We look for the pressure that gives Zn2Sn3O8 (C2/m) a mean nearest-neighbour distance of 2.0396 Å, within 0.0010 Å. Each run is a PBE+D3(BJ) calculation in CP2K. You can run the calculation at 0, 1.5, 3 and 4.5 GPa, but at no other setting.

At 0 GPa, the first run gives 2.0541 Å. So far the result is too high. We use a known fact here: pressure usually brings the atoms closer together. This points to 3 GPa, which gives 2.0392 Å. With 2.0392 Å at 3 GPa, the target is met. In total we made two runs. By interpolation between the runs, the value 2.0396 Å lies at about 2.92 GPa.